Picking a crystal from crystals of three elements by its minimum direct gap

Using PBEsol0 in VASP 6.6.1, we calculate the minimum direct gap of 10 crystals of three elements one by one until a value of 3.97 eV, within 0.10 eV, turns up. Before these calculations, the structures were relaxed with PBE. Below, each candidate appears with its mean atomic mass, which is already known.

```
candidate         structure  mean atomic mass (u)
WMoO6                  P4mm                  47.0
ScAl7N8                  Pm                  21.6
CsCu2Cl3               Cmcm                  61.1
ZrSiO4                   C2                  30.6
HfPb3F10               Pmmm                  70.7
ZrGeO4                 Cmmm                  38.0
SnSiO4                   P2                  35.1
KNbO3      cubic perovskite                  36.0
Ti2GeO6                  C2                  29.4
RbBiO2                 C2/c                  81.6
```

Earlier results for crystals of three elements show that those with a higher mean atomic mass mostly have a smaller minimum direct gap. We use this to guide the choice. The calculation for SnSiO4, our first candidate, gives a minimum direct gap of 5.15 eV. The value is above the target. A higher mean atomic mass is therefore sought, and WMoO6 (47.0 u) is calculated next, giving 1.86 eV. The linear estimate from the last two results points to a mean atomic mass near 39.4 u. The nearest remaining crystal is ZrGeO4 (38.0 u), which gives 3.59 eV. From the last two results, a linear estimate places the target at a mean atomic mass of about 36.0 u. Among the candidates left, KNbO3 with 36.0 u is nearest. It gives 3.94 eV. The value is within the tolerance, so the search ends with this crystal after four runs.